Which of 12 crystals of two elements has a minimum direct gap of 1.2 eV, within 0.2 eV? To answer this, the minimum direct gap is calculated candidate by candidate at the PBE level using CP2K 2026.2. All structures had been optimised with r2SCAN before the present calculations.

The table below lists the previously known mean atomic mass of each candidate.

| candidate | structure | mean atomic mass (u) |
|---|---|---|
| ZnS | P6_3mc | 48.72 |
| Ga2O3 | C2/m | 37.49 |
| AlP | wurtzite | 28.98 |
| Al2O3 | C2/m | 20.39 |
| ZnS | NiAs type | 48.72 |
| Y2O3 | P-3m1 | 45.16 |
| SiC | wurtzite | 20.05 |
| SiO2 | I4/mmm | 20.03 |
| HfO2 | C2/m | 70.16 |
| SiSn | P3m1 | 73.40 |
| Au2O3 | Fdd2 | 88.39 |
| RuSi | P2_13 | 64.58 |

The choice of candidates is guided by the observation, from earlier results for crystals of two elements, that a higher mean atomic mass tends to coincide with a smaller minimum direct gap.

1. The first candidate, Ga2O3, gives a minimum direct gap of 2.3 eV.
2. As this exceeds the target, a crystal with a higher mean atomic mass is chosen next: ZnS (P6_3mc), with 48.72 u, which gives 2.1 eV.
3. Since the result lies above the target, the next candidate should have a higher mean atomic mass. The choice is HfO2 (70.16 u), giving 5.2 eV.
4. With HfO2, the result diverges from the target despite the rule of thumb, suggesting that factors other than the mean atomic mass also play a role. The search goes on. With the value too high, a higher mean atomic mass is sought, and Au2O3 (88.39 u) is selected. It returns 1.2 eV.

This crystal therefore meets the criterion of 1.2 eV, and the search concludes after four runs.